One at a time, 11 crystals of space group P4mm are calculated with r2SCAN in the unnamed code until one shows a formation energy of -2.6774 eV/atom, within 0.0200 eV/atom. Earlier calculations provide the mean nearest-neighbour distance for every candidate, as collected in the following table.

```
candidate   mean nearest-neighbour distance (Å)
TiTaAlW                                   2.758
KTi2PC                                    2.329
TaAlCoRu                                  2.596
Zr2Ti2SiGe                                2.632
TiAlCoRh                                  2.545
TaAlCu2                                   2.557
TiCuPtW                                   2.644
CsNbO3                                    2.113
NbCuRhRu                                  2.625
Cu2PtRh                                   2.556
TiTaRe2                                   2.711
```

Earlier results for crystals of space group P4mm show that those with a larger mean nearest-neighbour distance mostly have a higher formation energy, which guides the choice among these candidates.

To begin with, Zr2Ti2SiGe is calculated and yields -0.4760 eV/atom. Since the result is too high, the next candidate has a smaller mean nearest-neighbour distance. This is CsNbO3, at 2.113 Å, and it gives -2.6819 eV/atom. The crystal thus meets the target within the tolerance, and the search ended.